I want to know at which strain along [0001] under uniaxial stress the density of AlN (P6_3/mmc) comes to 3.424 g/cm³, within 0.004 g/cm³. To find out, I run PBE calculations in Quantum ESPRESSO. I can only run the calculation at the following settings: -2.4, -1.2, 0, +1.2 and +2.4 %.

The first run, at +2.4 %, gives 3.363 g/cm³. My result is too low at this point. Since stretching a crystal usually lowers its density, the next setting should be 0 %. It gives 3.405 g/cm³. Fitting a straight line through the two latest runs, I estimate -1.1 %. At -1.2 %, the closest setting available, the value is 3.425 g/cm³. This is within the tolerance, so the search ends here.